Matching a set density among crystals of space group P6_3/mmc

Target: a density of 2.207 g/cm³, within 0.200 g/cm³, among 11 crystals of space group P6_3/mmc. Candidates are run one by one with r2SCAN in VASP.

The candidates and their known mean atomic masses:

\begin{tabular}{lr}
\hline
candidate & mean atomic mass (u) \\
\hline
Ir2Si & 137.5 \\
V2GaC & 45.9 \\
YScO3 & 36.4 \\
Mg2Sc & 31.2 \\
LiNbS2 & 41.0 \\
Ti2Ga & 55.2 \\
NaBeSb & 51.3 \\
Al3Au & 69.5 \\
YAgO2 & 57.2 \\
CoCu3 & 62.4 \\
SrO & 51.8 \\
\hline
\end{tabular}

The choice is guided by earlier results for crystals of space group P6_3/mmc: where the mean atomic mass is higher, the density is mostly higher as well.

The first candidate is NaBeSb. Its density comes out at 3.676 g/cm³.

Too high. Next comes YScO3, with a lower mean atomic mass of 36.4 u, giving 4.449 g/cm³.

This runs against the rule of thumb: YScO3 lands further from the target. Mean atomic mass is not the only factor. To lower the result, we selected a crystal with a lower mean atomic mass: Mg2Sc, at 31.2 u. Its calculation yields 2.187 g/cm³.

This is the crystal that was sought, and the search ends.